**Locating the share of Hf replaced by Zr that yields a desired density for HfB2 (P6/mmm)**

Using VASP 6.6.1 with PBEsol, we search for the share of Hf replaced by Zr that brings the density of HfB2 (P6/mmm) to 6.3 g/cm³ within 0.3 g/cm³. The accessible settings are restricted to 0, 33.3, 66.7 and 100 %.

Starting from 0 %, the calculation gives 11.4 g/cm³. The first run used a setting at one end of the available range and gave a value above the target, so only settings on one side remain. The next run, at 66.7 %, gives 7.9 g/cm³.

A linear estimate from the last two points places the target near 97 %. We run the closest setting, 100 %, and obtain 6.2 g/cm³. No further adjustment is required, as this result meets the tolerance.